## The hunt for a set change in volume per atom among point defects in crystals that contain antimony

There are 9 point defects in crystals that contain antimony to choose from, and the target is a change in volume per atom of −0.64 %, within 0.10 %. Each candidate gets its own rev-vdW-DF2 calculation in VASP. Previous calculations supply the distance to the site's neighbours for all of the candidates, collected here.

| candidate | crystal structure | defect | mean distance to neighbours (Å) |
|---|---|---|---|
| Sb4Te3Se3 | P-1 | Pb-doped, cell of 30 atoms | 3.135 |
| BiSbTe3 | R3m | 25% Pb | 3.211 |
| Sb2Se3 | Pnma | Ti-doped, cell of 40 atoms | 2.647 |
| Sc2GeSb2Se7 | P-3m1 | 4.76% I | 3.214 |
| GeSb2Te2S2 | R3m | Mg-doped, cell of 28 atoms | 2.819 |
| ScGeSbTe4 | R3m | P-doped, cell of 28 atoms | 2.566 |
| InSbTe2Se | R3m | 25% Mg | 2.895 |
| SbSeI | Pnma | 12.5% Te | 3.034 |
| BiSbTe2Se | R3m | Ge-doped, cell of 35 atoms | 2.968 |

Previous results offer a hint for point defects in crystals that contain antimony: where the distance to the site's neighbours is larger, the change in volume per atom is mostly larger too. First up is Pb-doped Sb4Te3Se3, with a result of 0.25 %. Too high, then. Next is Ge-doped BiSbTe2Se, whose distance to the site's neighbours of 2.968 Å is smaller, and it yields −1.10 %. The last two points suggest, along a straight line, a distance to the site's neighbours near 3.025 Å. Among those left, SbSeI with 12.5% Te is closest at 3.034 Å, and its result is −0.64 %. This crystal fits, and the search ends here.